We looked for the strain along [0001] under uniaxial stress at which Sc4AlIn2N7 (R3m) has a density of 5.557 g/cm³, to within 0.005 g/cm³, using PET-OMat-S in UPET. Runs were only possible at -1.5, -0.75, 0, +0.75 and +1.5 %.

We started at 0 %, which gave 5.504 g/cm³.

Because stretching a crystal usually lowers its density and the last result was too low, the next setting followed directly: −0.75 %. Its run gave 5.530 g/cm³.

The last two runs, joined by a straight line, pointed to about −1.53 %. The next run was at −1.5 %, the nearest available setting, and gave 5.555 g/cm³.

This was close enough to 5.557 g/cm³, which ended the search after three runs.